### Tuning the density of In2BiSbTe6 (R3m) by biaxial strain in the (001) plane

The density of In2BiSbTe6 (R3m) should reach 7.11 g/cm³ within 0.01 g/cm³. The biaxial strain in the (001) plane is varied to find the point. Method: PBE+D3(BJ), program: VASP 6.6.1. The choice is limited to -2, -1, 0, +1 and +2 %. Runs at other settings are not possible.

First setting 0 %. The value comes out as 7.01 g/cm³. Stretching a crystal usually lowers its density. The value so far is too low. So -1 % is tried next. It gives 7.05 g/cm³. Drawing a straight line through the two latest runs points to about -2.5 %. So the next run is at -2 %, which gives 7.11 g/cm³. This lies within the tolerance. The search ends.